**Ga5InTe6 (single layer): biaxial strain in its plane needed for a given effective electron mass**

Goal: find the biaxial strain in its plane at which the effective electron mass of Ga5InTe6 (single layer) reaches 0.397 mₑ, within 0.004 mₑ. Calculated with r2SCAN in VASP. We can compute at -2.4, -1.2, 0 and +1.2 % and at no other settings.

At 0 % the value is 0.362 mₑ. Too low. One run does not show which way to go. Second run at −2.4 %: 0.397 mₑ. Close enough to 0.397 mₑ. Search done after two runs.